Out of 10 crystals of space group R3, the aim was to find one with a band gap of 2.45 eV, allowing 0.09 eV. Candidates were calculated one after another with PBEsol in GPAW 26.7.0 with local orbitals. The structures used here had first been relaxed with a different method, PBE.

The known mean atomic mass of each candidate is given below.

```
candidate   mean atomic mass (u)
NaLiZrMoO6                 31.31
Li2ZrMoO6                  29.70
ScIn3O6                    48.54
NaLiNbPS6                  34.62
NaLiNbSbS6                 43.70
Co3PtSi4                   60.53
AlIn3O6                    46.74
GaIn3O6                    51.02
NaLiNbVS6                  36.61
Sc2TaNbSe6                 83.76
```

Earlier data on crystals of space group R3 showed a higher mean atomic mass mostly paired with a smaller band gap. The next candidate was chosen with this in mind. The search started with NaLiNbPS6. Its band gap was 0.70 eV. The last value fell short of the target, so Li2ZrMoO6, with its lower mean atomic mass of 29.70 u, was calculated next, giving 2.41 eV. This crystal fell within the tolerance, so the search was complete after two runs.